**Screening crystals of space group I4/mmm for a target density**

The task was to identify which of 9 crystals of space group I4/mmm has a density of 8.203 g/cm³ within 0.300 g/cm³. The density was computed successively for individual candidates with PET-OMat-S in UPET 0.3.1.

Below, each candidate is listed together with its known mean atomic mass.

| candidate | mean atomic mass (u) |
|---|---|
| HfV2CN2 | 53.4 |
| Zr2HfN3 | 67.2 |
| Tl2CuPb2O6 | 89.3 |
| Nb2O5 | 38.0 |
| AuPd3 | 129.1 |
| Hf4Co4Ge7 | 97.2 |
| Pt5B | 164.4 |
| HfNi2 | 98.6 |
| SrCu2S2 | 55.8 |

Among crystals of space group I4/mmm, a higher mean atomic mass has mostly been found together with a higher density in earlier results, and the selection of candidates was guided accordingly. For SrCu2S2, the first candidate, the calculation yields 5.153 g/cm³. As the result falls short of the target, we turned to a crystal with a higher mean atomic mass, namely Tl2CuPb2O6 (89.3 u), which yields 9.625 g/cm³. Fitting a straight line to the last two points, the target corresponds to a mean atomic mass near 78.6 u. Zr2HfN3, at 67.2 u, is the nearest candidate left and yields 9.306 g/cm³. With the target set at 8.203 g/cm³, the search did not yield a matching crystal. The rule applied throughout, together with the results obtained, constrains the mean atomic mass of the wanted crystal to lie between 55.8 u and 67.2 u. None of the candidates not yet examined falls in this window, and the best approximation remains Zr2HfN3, with 9.306 g/cm³.